We look for a crystal with a minimum direct gap of 5.231 eV, give or take 0.100 eV, among 12 crystals of four elements. Each candidate is calculated in turn with HSE06@PBE in GPAW. Structural relaxation was done beforehand with PBE.

Each candidate's mean atomic mass is already available and is shown in the table.

```
candidate    structure  mean atomic mass (u)
CsRbPtCl6        F-43m                 69.57
MgZnIn4O8        F-43m                 48.35
Al4Ga4As3P5         Cm                 47.90
Zn3CdTe3S           Pm                 90.43
SrSn2PbO6       P4/mmm                 62.82
KPb2IO6          Fm-3m                 67.64
ZnCdTeSe            Pm                 96.09
BaCaZr2O6         Cmmm                 45.59
TaNbAg2O6           R3                 58.56
InBiTeS2          Imm2                103.10
NaLiTa2S6           R3                 58.42
KZr2BiO6        P4/mmm                 52.65
```

In crystals of four elements, as earlier results show, the minimum direct gap mostly decreases as the mean atomic mass becomes higher. This served as our guide in the search.

1. First we calculate Zn3CdTe3S and obtain 1.511 eV.
2. The result is below the target. We therefore pick Al4Ga4As3P5, whose mean atomic mass is lower at 47.90 u, and obtain 2.058 eV.
3. To bring the value up, we take BaCaZr2O6, which has a lower mean atomic mass (45.59 u). This gives 5.189 eV.

With 5.189 eV, BaCaZr2O6 is within tolerance, so it is the answer. In total we needed three runs.